**Isotropic strain required for a target shortest interatomic distance in AlN (wurtzite)**

This entry documents a search for the isotropic strain at which AlN (wurtzite) attains a shortest interatomic distance of 1.920 Å (tolerance 0.003 Å), using LDA in the unnamed plane-wave code. Calculations are available only at the following settings: 0, +0.6, +1.2, +1.8, +2.4 and +3 %.

The search begins at 0 %, where the result is 1.877 Å. As stretching the lattice lengthens the bonds, and the value obtained so far was too low, the search continued with +1.2 %. The result was 1.899 Å. A linear estimate from the last two results places the target near +2.35 %. The closest setting, +2.4 %, gives 1.922 Å. This value lies within the tolerance of the target, and the search stops after three runs.